Finding the biaxial strain in the (001) plane that gives Al3Cu4PtRu4 (Cm) a chosen density

For Al3Cu4PtRu4 (Cm), which biaxial strain in the (001) plane gives a density of 9.664 g/cm³, within 0.010 g/cm³? We answer this with calculations in MACE, using MACE-MPA-0. Only the settings -2, -1, 0, +1 and +2 % are available for calculation.

Starting at +2 %, we obtain 9.543 g/cm³.

The value so far is too low. Since stretching a crystal usually lowers its density, the next setting to try is +1 %, which gives 9.598 g/cm³.

A linear estimate from the last two runs puts the target at roughly −0.2 %. We therefore run at 0 %, the closest available setting, and obtain 9.668 g/cm³.

This is within the tolerance of the target, and the search is complete.

The table below lists every run described above, in the order in which it was carried out.

| strain (%) | density (g/cm³) |
|---|---|
| 2 | 9.543 |
| 1 | 9.598 |
| 0 | 9.668 |